**Search over the shear strain between [001] and [110] for a target band gap of SrSe (rock salt)**

I wanted to know at which shear strain between [001] and [110] the band gap of SrSe (rock salt) would come to 3.05 eV, within 0.01 eV. This was worked out with HSE06@PBE calculations in GPAW 26.7.0. The crystal structures used here had been relaxed beforehand with PBEsol. The only settings at which runs could be carried out were 0, +2.25, +4.5 and +6.75 %.

The first setting tried was +4.5 %, and the result was 2.97 eV. The value was below the target. Since one run could not show the direction, a second run was made at +2.25 %, which gave 3.03 eV. The last step had not gone far enough, although the direction was correct. The next run, at 0 %, gave 3.08 eV. The results for 0 % and +2.25 %, two neighbouring settings, bracketed 3.05 eV, but neither was close enough. The search therefore ended without a match. +2.25 % was the closest, giving 3.03 eV, and a straight line between the two points crossed the target near +1.4 %.